For GaCuSe2 (I-42d), the aim is an extinction coefficient at 589 nm of 1.348, within 0.005, and the quantity to be varied is the biaxial strain in the (110) plane. The calculations were carried out at the PBEsol level in GPAW. Calculations are, however, available only at -1.6, -0.8, 0, +0.8 and +1.6 %, so the answer must be drawn from these settings alone.

Starting at 0 %, one obtains 1.363. The result lies above the target, but one run cannot indicate the direction to move. A second run at +1.6 % gives 1.327. On a linear estimate, the target should be met at approximately +0.67 %. The closest setting on offer is +0.8 %, and there the result is 1.338. The search ends without success. Settings 0 % and +0.8 % are adjacent and bracket the target of 1.348, yet both results fall outside the tolerance. Of these, +0.8 % comes closest, giving 1.338, and a straight line between the two results would meet the target at roughly +0.48 %.

The table that follows sets out all of these runs in the sequence in which they were performed.

| strain (%) | extinction coefficient at 589 nm |
|---|---|
| 0 | 1.363 |
| 1.6 | 1.327 |
| 0.8 | 1.338 |